Among 8 crystals of space group C222_1 that contain oxygen, one with a transverse speed of sound of 3.77 km/s within 0.07 km/s is sought. MACE-MPA-0 calculations in MACE, one candidate at a time. The mean nearest-neighbour distance of the candidates, from earlier calculations:

| candidate | mean nearest-neighbour distance (Å) |
|---|---|
| SnSiO4 | 1.693 |
| NaLiAl2O4 | 1.868 |
| Na2ZnSiO4 | 1.858 |
| Na2CdSiO4 | 1.887 |
| Na2HgSiO4 | 1.889 |
| LuSc2TaO7 | 2.036 |
| SiCO4 | 1.432 |
| Na2MgSiO4 | 1.862 |

Earlier results for crystals of space group C222_1 that contain oxygen show that a larger mean nearest-neighbour distance mostly goes with a lower transverse speed of sound. This guides the choice of candidates.

1. Candidate 1 is NaLiAl2O4, with a transverse speed of sound of 4.26 km/s.
2. Above the target, so a larger mean nearest-neighbour distance is tried next. Na2HgSiO4, at 1.889 Å, gives 2.07 km/s.
3. Since the result falls short, the next pick has a smaller mean nearest-neighbour distance: Na2CdSiO4 at 1.887 Å, yielding 2.55 km/s.

The results and the search rule point to a mean nearest-neighbour distance between 1.868 Å and 1.887 Å. No untried candidate falls inside that range, so the search stops here. The closest was NaLiAl2O4, at 4.26 km/s.